Screening crystals that contain dysprosium for a target density of states near the Fermi level

This entry records a search among 11 crystals that contain dysprosium for one with a density of states near the Fermi level of 3.57 states/eV per atom, within 0.20 states/eV per atom. Candidates are calculated one after another with PBE, using VASP 6.6.1.

For reference, the table below lists the volume per atom of every candidate from previous calculations.

```
candidate,volume per atom (Å³)
DyBi (CsCl type),30.58
DyPdBi (half-Heusler),25.91
DyGa2 (P6/mmm),21.82
SrDyMgSbO6 (F-43m),14.42
DyAl2 (cubic Laves),20.50
SrDyCdSbO6 (F-43m),14.51
DyBi (rock salt),32.81
BaSrDyNbO6 (F-43m),15.22
DyZn (CsCl type),23.60
NaDyS2 (R-3m),23.00
Dy2TeO2 (I4/mmm),19.81
```

Candidates are picked using a trend seen in earlier results for crystals that contain dysprosium, where a larger volume per atom mostly goes with a higher density of states near the Fermi level. The first calculation, for SrDyMgSbO6, gives a density of states near the Fermi level of 0.61 states/eV per atom. As the result is too low, the search moves to a larger volume per atom, choosing DyZn (23.60 Å³). This gives 4.83 states/eV per atom. Drawing a straight line through the two latest results gives a volume per atom of about 20.86 Å³. DyAl2, with 20.50 Å³, is the nearest of those remaining and gives 2.13 states/eV per atom. A linear estimate from the last two results points to a volume per atom of roughly 22.15 Å³. The closest remaining candidate is DyGa2, at 21.82 Å³, which gives 3.65 states/eV per atom. This is the crystal that matches 3.57 states/eV per atom, so the search finishes here.